For MoS2 (P6_3/mmc), the aim is to locate the biaxial strain in the (11-20) plane at which the mean nearest-neighbour distance equals 2.3996 Å within 0.0001 Å. The runs below were done with PBE+D3(BJ) in VASP. For this question the available runs cover -1, 0, +1 and +2 % only.

The first run, at +1 %, gives 2.3994 Å. Given that stretching a crystal usually moves its atoms apart, a result that is too low calls for a move toward +2 %. The run there gives 2.4000 Å. No available setting reaches the target of 2.3996 Å within the tolerance. It falls between the results of the neighbours +1 % and +2 %, of which +1 %, with 2.3994 Å, is the closer. Joining the two results with a straight line puts the target at approximately +1.3 %.